We search 10 crystals that contain oxygen for one with an elastic constant C11 of 246.8 GPa, allowing 8.0 GPa either way. Each candidate is calculated on its own, with MACE-MPA-0 in MACE.

Each candidate's formation energy is known from earlier calculations, as shown in this table:

```
candidate,formation energy (eV/atom)
In2CO (R-3m),0.03
In2O3 (R-3c),-1.72
SrTiO3 (R3m),-3.30
BaHfSO2 (P4/mmm),-2.85
GdYO2 (R3m),-2.85
TiSiO4 (F-43m),-3.04
YTiAl2O6 (R3),-3.15
NaNb2AgO6 (R3),-2.26
HfTiSi2O8 (I-4m2),-3.13
Eu2TeO (R-3m),-2.07
```

We can use a trend seen in earlier results for crystals that contain oxygen. Those with a higher formation energy mostly have a lower elastic constant C11, which tells us where to look. We start with HfTiSi2O8. Its elastic constant C11 comes out as 364.8 GPa. The value is above the target. We move to a higher formation energy and pick In2O3, with -1.72 eV/atom, which gives 260.0 GPa. Since the result is too high, the next candidate should have a higher formation energy. We take In2CO (0.03 eV/atom) and get 189.5 GPa. This search ends without finding the crystal we wanted. According to the results so far and the rule we used to choose candidates, its formation energy should lie between -1.72 eV/atom and 0.03 eV/atom. None of the untried candidates has a formation energy in that range. Over all three runs, the closest result was the one for In2O3, at 260.0 GPa.